Among 15 crystals that contain scandium, I looked for one with a band gap of 2.14 eV, give or take 0.10 eV. Each candidate was calculated separately with revPBE in SIESTA 5.4.2. Structural relaxation was done separately, with r2SCAN, before any of these values were calculated. Known mean atomic mass for all candidates:

```
candidate  structure  mean atomic mass (u)
ScAuC         P6_3mc                    85
KScZr2O6        Amm2                    36
Sc5AlInN7         Cm                    33
ScAlAu        P6_3mc                    90
KScHf2O6        Amm2                    54
ScNbPb2O6     P4/mmm                    65
ScAuGe        P6_3mc                   105
Lu3Sc5S        P-62m                    87
Lu3Sc5Se       P-62m                    92
KScTi2O6        Amm2                    28
ScInO3           R32                    42
KScSn2O6        Amm2                    42
ScGaAu        P6_3mc                   104
Sc2TaNbO8       Immm                    41
Lu3Sc5Te       P-62m                    97
```

The earlier results for crystals that contain scandium point to a trend: a higher mean atomic mass mostly goes along with a smaller band gap. That's what guides the choice here. First up: Lu3Sc5S, with a band gap of 0.00 eV. The value falls short, so the search moves to a lower mean atomic mass. Sc2TaNbO8, with 41 u, comes out at 2.18 eV. This crystal fits 2.14 eV, which means the search is over after two runs.